Finding the biaxial strain in the (0001) plane that gives Al6Ni (R-3m) a chosen density

In this example we want to find the biaxial strain in the (0001) plane at which the density of Al6Ni (R-3m) comes to 3.463 g/cm³, within 0.009 g/cm³. We answer this with calculations using EAM in LAMMPS 22 Jul 2025. Only -3.6, -2.4, -1.2 and 0 % are available as settings for the runs, and any answer must be chosen from among them.

To get started, we calculate at 0 % and obtain 3.442 g/cm³. With a value that is too low, we can use what physics tells us to pick the next setting. In this case stretching a crystal usually lowers its density, which points toward −2.4 %, and that setting gives 3.536 g/cm³. The target now lies between the results at −2.4 % and 0 %, so the next run is at −1.2 %, which lies between them. It gives 3.489 g/cm³. The target 3.463 g/cm³ lies between the results for −1.2 % and 0 %, which are neighbouring settings, yet neither result falls within the tolerance. The closer of the two is 0 %, with 3.442 g/cm³. A straight line between the two results would reach the target at about −0.5 %.